For MgO (rock salt), the strain along [001] under uniaxial stress is sought at which the density equals 3.726 g/cm³ within a tolerance of 0.004 g/cm³. The density is calculated with LDA using GPAW 26.7.0. Calculations are available only at -2, -1, 0, +1 and +2 %.

Starting at 0 %, the calculation gives 3.708 g/cm³. Stretching a crystal usually lowers its density, as is known. As the value so far is too low, the search continues with -1 %, which produces 3.728 g/cm³. The result meets the target of 3.726 g/cm³ within the tolerance, so the search stops after two runs. Interpolated between the calculated points, exactly 3.726 g/cm³ would be attained at about -0.90 %.